# Selecting from films that contain aluminium by ionisation energy

Target: an ionisation energy of 5.883 eV, within 0.080 eV. Candidates: 15 films that contain aluminium. Method: PBE+D3 in CP2K, one candidate per run. All geometries had been optimized with PBEsol before this work. Earlier calculations give the band gap of each candidate:

```
candidate,crystal structure,film,band gap (eV)
Al5As2P3(100),Imm2,7.9 Å,1.35
AlGaAsN(11-20),R3m,7.1 Å,0.47
Al2GaIn3N6(010),Cm,14.9 Å,0.77
Al2GaN3(110),–,"9 Å, Ga at the surface",0.40
Al2O3(0001),R-3c,8.7 Å,4.98
Al2Ga3P5(11-20),R3m,7.7 Å,1.28
AlGaInAs3(100),Imm2,8.2 Å,0.97
CaLiAlF6(11-20),P312,10.0 Å,6.30
AlInCdO4(11-20),R3m,8.3 Å,1.26
GaAlN2(010),Cm,6.3 Å,2.38
AlGaO3(100),C2/m,5.8 Å,3.12
Al2SbAs(11-20),P3m1,10.4 Å,1.05
AlGa2As3(11-20),P3m1,4.0 Å,1.67
Al2PN(11-20),R3m,10.3 Å,0.81
Al2BP3(100),I-4m2,3.6 Å,1.48
```

In earlier results for films that contain aluminium, a higher ionisation energy mostly comes with a larger band gap. Candidates are chosen with this in mind.

A first calculation, for Al2SbAs(11-20), gives 5.050 eV.

Below the target, the search moves to a larger band gap and takes GaAlN2(010) (2.38 eV). This gives 5.883 eV.

The result is close enough to 5.883 eV, so this is the crystal looked for.